This study addressed the biaxial strain in the (0001) plane required for a volume per atom of 18.9 Å³ in MoSe2 (P6_3/mmc), within 0.1 Å³. The volume per atom was calculated with PBE+D3(BJ) using GPAW 26.7.0. Only the settings -2.4, -1.2, 0, +1.2 and +2.4 % were available for the calculations.

A first calculation was performed at 0 % and yielded 19.7 Å³.
The result was too high, so the next setting was taken on the side indicated by the relation that stretching a crystal usually gives it more volume. -1.2 % was then calculated, giving 19.3 Å³.
A straight line through the last two runs reached the target at about -2.4 %. The nearest available setting, -2.4 %, gave 18.9 Å³.
With this value within the tolerance, the search ended.

The runs were performed in the sequence given in the following table.

| strain (%) | volume per atom (Å³) |
|---|---|
| 0 | 19.7 |
| -1.2 | 19.3 |
| -2.4 | 18.9 |